**Target formation energy in crystals of three elements**

The task is to find, among 13 crystals of three elements, one with a formation energy of −1.94 eV/atom, within 0.08 eV/atom. Candidates are calculated one by one with PBE in VASP.

The following table gives the mean atomic mass, known in advance, for all candidates:

| candidate | mean atomic mass (u) |
|---|---|
| In4AuPt (R-3m) | 142 |
| YGe2Pb2 (P-3m1) | 130 |
| Zn8Se3S5 (P3m1) | 58 |
| InCuF4 (Cmmm) | 42 |
| HfCrN (Cmmm) | 81 |
| V2MnC2 (Pbam) | 36 |
| Dy6Mn8Be15 (R3m) | 53 |
| Ti4CN3 (C2/m) | 31 |
| Cd4HgS5 (R3m) | 81 |
| HoFe10Si2 (Immm) | 60 |
| Zn3Cu2O5 (R3m) | 40 |
| MnCo2Au (Pmm2) | 92 |
| AlAsO4 (P3_121) | 28 |

Earlier results for crystals of three elements show that a higher mean atomic mass mostly goes with a higher formation energy. This guides the choice among these candidates.

The first candidate is HfCrN. Its formation energy comes out at −0.81 eV/atom.

Too high. Next comes Ti4CN3, whose mean atomic mass is lower at 31 u. Its result is −1.55 eV/atom.

This is too high. The next candidate should have a lower mean atomic mass. AlAsO4, at 28 u, gives −1.98 eV/atom.

This is within the tolerance. The search is complete.